Goal: the pressure at which the density of GeSnS2O2 (Cmmm) reaches 5.366 g/cm³, within 0.030 g/cm³. Calculations with PBE in VASP 6.6.1 answer this. Calculations can be run at 0, 4, 8, 12 and 16 GPa and at no other settings.

At 0 GPa, the first run gives 4.991 g/cm³. So far the result is too low, and pressure raises the density. The search therefore moves to 8 GPa, giving 5.349 g/cm³. This is within tolerance of the target, so the search ends.